For AlGaInBiSb4 (Aem2), we search for the biaxial strain in the (100) plane that brings the volume per atom to 33.61 Å³, within 0.04 Å³. Each run uses r2SCAN in VASP. Only the settings -3, -2, -1 and 0 % are available for a run, and the search stays within them.

Starting at 0 %, we find 34.17 Å³.
At this point the value is too high. The next run uses −2 %, because stretching a crystal usually gives it more volume, and it gives 33.61 Å³.
This lies within the tolerance, so the search stops after two runs.